## Finding the right share of Al replaced by B for a target mean nearest-neighbour distance of AlGaAsN (P3m1)

The question here: at what share of Al replaced by B does the mean nearest-neighbour distance of AlGaAsN (P3m1) reach 2.06 Å, within 0.01 Å? We answer it with PBEsol calculations in VASP. Keep in mind that the runs are limited to 0, 25, 50, 75 and 100 %.

We start at 50 % and get 1.89 Å. The value is too low, and one run alone does not show the direction, so we add a run at 25 %. Result: 1.96 Å. The direction was right, but we are not there yet. At 0 %, further on, we get 2.06 Å. This is within the tolerance, and no further runs are needed.